## Picking a crystal by its effective electron mass from crystals that contain strontium

Which of 9 crystals that contain strontium has an effective electron mass of 0.78 mₑ, within 0.02 mₑ? I calculate the effective electron mass with PBEsol in VASP, one candidate at a time. Before starting, I list the band gap of the candidates, which earlier calculations have already provided.

| candidate | band gap (eV) |
|---|---|
| SrZr2SnO6 (Pmm2) | 2.8 |
| Sr2LaNbO6 (I4/m) | 3.1 |
| Sr2PbO4 (Pbam) | 1.5 |
| Ba4SrCdO6 (Pmmm) | 1.8 |
| Na4SrSe2I2 (P4/mmm) | 2.1 |
| Sr3HfTiO7 (I4mm) | 1.8 |
| SrHfO3 (P4mm) | 3.7 |
| SrHfNb2O8 (Cm) | 2.8 |
| Sr2WO5 (C2/m) | 2.8 |

I choose the candidates using a trend from earlier results: among crystals that contain strontium, the effective electron mass is mostly larger where the band gap is larger.

The first candidate is Sr2LaNbO6, and its effective electron mass comes out as 0.85 mₑ. Since the value is too high, I move to SrZr2SnO6, whose band gap is smaller at 2.8 eV. The result is 0.79 mₑ. This is the crystal I was after, which ends the search.